The goal is a lattice parameter c of 7.147 Å for Zn2Hg2TeSe3 (Pm), give or take 0.010 Å. The question is what pressure gets there. We use Stillinger-Weber calculations in LAMMPS to find out. Runs were possible at a fixed set of settings only. These were 0, 2, 4 and 6 GPa.

We start at 0 GPa. The result is 7.289 Å. It is known that pressure usually shortens the lattice parameters. With the value too high, the search turns to 2 GPa. The result there is 7.213 Å.

A linear estimate from the last two results points to about 3.7 GPa. We run the closest setting, 4 GPa, and get 7.144 Å. The value is within the tolerance. No further runs are needed.